We looked for a crystal with a longitudinal speed of sound of 3.12 km/s, give or take 0.20 km/s, among 16 crystals of space group P3m1. Candidates were calculated one by one with PET-OMat-S in UPET 0.3.1. The mean atomic mass is already known for every candidate and is listed below.

```
candidate    mean atomic mass (u)
Al3CuPt                      67.9
CdCo2O3                      46.4
Zr2VCN2                      45.6
TiVCrN3                      32.1
InAgAuPd                    131.5
CdSnPbS3                     89.1
MnFePd9Pt                   105.3
SiGe2Pb3                    132.5
MgCd5Se4S2                   80.5
TiMoC                        51.9
MnZnCd2O4                    51.1
TaMoN2                       76.2
CoNiPt2                     126.9
Al4GaIn7N12                  47.9
NiIrRu2                     113.3
In8Sb3As4N                   99.8
```

The choice is guided by earlier results for crystals of space group P3m1, where the longitudinal speed of sound is mostly lower when the mean atomic mass is higher.

We start with MgCd5Se4S2, which gives 3.79 km/s. The result is above the target, so the next candidate should have a higher mean atomic mass. CdSnPbS3, with 89.1 u, comes out at 3.72 km/s. Too high. We move to a higher mean atomic mass and try In8Sb3As4N (99.8 u), which gives 3.34 km/s. Drawing a straight line through the last two points, the target should sit near a mean atomic mass of 106.0 u. MnFePd9Pt is nearest among those left, with 105.3 u, and comes out at 4.38 km/s. Against the rule of thumb, MnFePd9Pt moved the result away from the target. The mean atomic mass clearly isn't the whole story, so the search goes on. Since that is too high, we pick InAgAuPd, whose mean atomic mass is higher at 131.5 u. Its result is 3.10 km/s. So this is the crystal we were looking for.